To determine the biaxial strain in the (100) plane that gives CoNiCu (Imm2) a maximum atomic spin moment of 1.687 μB (within 0.004 μB), I performed calculations with PBEsol in VASP. The available data are limited to the settings -1.5, 0, +1.5 and +3 %.

The run at +1.5 %, with which I began, gives 1.662 μB. This is too low. Since one run does not tell me in which direction to move, I made a second run at 0 %, which gives 1.634 μB. A straight line through the last two runs reaches the target at about +2.8 %. The nearest available setting is +3 %, and there I obtain 1.689 μB. That is close enough to 1.687 μB, and the search is complete.